I have 13 crystals that contain mercury to choose from, and I want one with an elastic constant C33 of 99.1 GPa within 3.0 GPa. I compute the elastic constant C33 for one candidate at a time, with PET-MAD-S 1.6+D3(BJ) in UPET 0.3.1. The table below gives the formation energy of each candidate, as known from earlier calculations.

```
candidate           formation energy (eV/atom)
Hg4Te3Se (R3m)                         −0.1940
CdHg4S5 (R3m)                          −0.3847
Cd4Hg2TeS5 (P3m1)                      −0.6100
Cd3Hg2Se2S3 (R3m)                      −0.5835
ZnHgTeSe (R3m)                         −0.4004
CdHg4Te5 (R3m)                         −0.2611
Zn3HgS4 (P3m1)                         −0.8321
Zn2Cd3HgSe6 (P3m1)                     −0.6701
Cd3Hg2Te5 (R3m)                        −0.4028
Zn4HgSe2S3 (R3m)                       −0.8047
CdHgI4 (P-4m2)                         −0.7608
Hg7Se3S4 (R3m)                         −0.2509
CdHgSeS (P3m1)                         −0.5093
```

I used a trend from earlier results for crystals that contain mercury. Those with a higher formation energy mostly have a lower elastic constant C33. I started with Hg4Te3Se. Its elastic constant C33 comes out as 69.9 GPa. Since the result is too low, I moved to ZnHgTeSe, whose formation energy is lower at −0.4004 eV/atom. The result is 92.5 GPa. From a linear estimate over the last two runs, the formation energy should be about −0.4607 eV/atom. The closest remaining candidate is CdHgSeS at −0.5093 eV/atom, which gives 83.8 GPa. The result for CdHgSeS moved away from the target, against the rule of thumb, so the formation energy is not all that counts. I continue the search. Since the result is too low, I moved to Cd3Hg2Se2S3, whose formation energy is lower at −0.5835 eV/atom. The result is 82.3 GPa. For Cd3Hg2Se2S3 the value moved the wrong way, contrary to what the rule of thumb suggests. So the formation energy does not decide everything, and I carry on. Since the result is too low, I moved to Zn2Cd3HgSe6, whose formation energy is lower at −0.6701 eV/atom. The result is 97.6 GPa. This crystal meets the target of 99.1 GPa, and I stopped the search here.